### Searching crystals of space group R3m that contain oxygen for a given density

Which of 9 crystals of space group R3m that contain oxygen has a density of 4.558 g/cm³? A deviation of up to 0.090 g/cm³ is accepted. The density is computed with SevenNet-l3i5 in SevenNet, for one crystal after another. The mean atomic mass of every candidate is already known and is listed below.

```
candidate   mean atomic mass (u)
GaInCd3O6                   56.2
ScZnInO4                    41.3
Zn3Cd2O5                    50.1
CaZn3O4                     37.5
ZnCdO2                      52.4
K2Nb2Se3O3                  54.9
CaHfO2F2                    48.1
SrHfO2F2                    56.0
BaHfO2F2                    64.3
```

Among crystals of space group R3m that contain oxygen, a higher mean atomic mass mostly goes with a higher density. The search uses this to choose the next candidate.

1. The first calculation is for GaInCd3O6. The density is 6.243 g/cm³.
2. The value exceeds the target. A crystal with a lower mean atomic mass is chosen next: ScZnInO4, at 41.3 u. It gives 5.239 g/cm³.
3. The value is too high. CaZn3O4 is calculated next, because its mean atomic mass of 37.5 u is lower. The result is 4.565 g/cm³.

This crystal is the one that was looked for. The search ends here.